Looking for the biaxial strain in the (0001) plane that puts the mean nearest-neighbour distance of Ga4TeSe3 (P3m1) at 2.4726 Å to within 0.0010 Å, using PBE+D3(BJ) calculations in the unnamed code. The available settings are limited to -3, -2, -1 and 0 %, and the answer must be sought among these.

The first run, at 0 %, gives 2.4857 Å. With the value too high and knowing that stretching a crystal usually moves its atoms apart, we step over to -1 %. That run gives 2.4792 Å. Going by a linear estimate, about -2.0 %. The nearest setting is -2 %, giving 2.4728 Å. Good enough. At -2 % the result is 2.4728 Å, so we stop here after three runs.